Among 13 crystals that contain cadmium, a formation energy of -0.63 eV/atom, within 0.08 eV/atom, is sought. Each candidate is calculated in turn with SevenNet-l3i5 in SevenNet 0.13.0. Known mean atomic mass of the candidates:

| candidate | structure | mean atomic mass (u) |
|---|---|---|
| ZnCdHgTe3 | Imm2 | 126.9 |
| ZrHfCd2O6 | Fm-3m | 59.1 |
| LiAl2Cd2 | P4/nmm | 57.1 |
| Li2CdGeO4 | C2/m | 32.9 |
| CdPbO3 | R32 | 73.5 |
| Mg2Zn2Cd2SO5 | Cm | 43.0 |
| Zn3Cd2O5 | Imm2 | 50.1 |
| Be2Cd2TeSe3 | Pmm2 | 75.9 |
| Zn3CdS2O2 | Amm2 | 50.6 |
| Mg4CdO5 | I4/mmm | 29.0 |
| AlInCdO4 | Imma | 45.5 |
| Cd2SiO4 | I4/mmm | 45.3 |
| CdSnAs2 | I-42d | 95.2 |

The choice is guided by earlier results for crystals that contain cadmium: a higher mean atomic mass usually comes with a higher formation energy.

First candidate: Li2CdGeO4. Its formation energy comes out as -1.64 eV/atom.

The result lies below the target, so CdPbO3 is tried next, as its mean atomic mass is higher (73.5 u). It gives -0.95 eV/atom.

Drawing a straight line through the two most recent results points to a mean atomic mass of roughly 92.3 u. Among the candidates left, CdSnAs2 lies closest, at 95.2 u, and its calculation returned -0.14 eV/atom.

The last two results, joined by a straight line, suggest a mean atomic mass of about 82.1 u. The nearest candidate still available is Be2Cd2TeSe3 at 75.9 u. It gives -0.59 eV/atom.

That is close enough to the target, and this crystal is the one looked for.